## Searching among crystals that contain calcium for a given formation energy

The task is to find, among 12 crystals that contain calcium, a crystal whose formation energy is -0.6884 eV/atom, with a tolerance of 0.1000 eV/atom. Each candidate is calculated in turn using SevenNet-0 in SevenNet 0.13.0.

The candidates, with their known mean atomic mass, are listed in the following table.

```
candidate     structure  mean atomic mass (u)
CaClF          P6_3/mmc                    32
Ca2TiSnO6         Fm-3m                    34
CaZr2PbO6          Amm2                    53
Ca2TiPbO6         Fm-3m                    43
BaCaScNbO6           R3                    41
Ba3Ca3GaBiO2      P-4m2                    84
Ca2ZrTiO6           R3m                    32
BaCaSn2O6          Amm2                    51
Ca2Mg2OF6          Pmmn                    24
NaCa             P4/mmm                    32
SrCaBi           I4/mmm                   112
Ba2CaSn3O9        P-3m1                    54
```

Within crystals that contain calcium, earlier calculations suggest that a higher mean atomic mass usually comes with a higher formation energy. That tendency guides which candidate is tried next.

The search begins with BaCaScNbO6, for which the calculation gives -3.0872 eV/atom. The result is below the target. We therefore move to a higher mean atomic mass and take Ba3Ca3GaBiO2 (84 u), which gives -1.4601 eV/atom. The last two results, taken on a straight line, point to a mean atomic mass of about 104 u. We therefore take SrCaBi, whose mean atomic mass of 112 u is nearest, and obtain -0.7228 eV/atom. That matches the target, -0.6884 eV/atom, and the search ends here.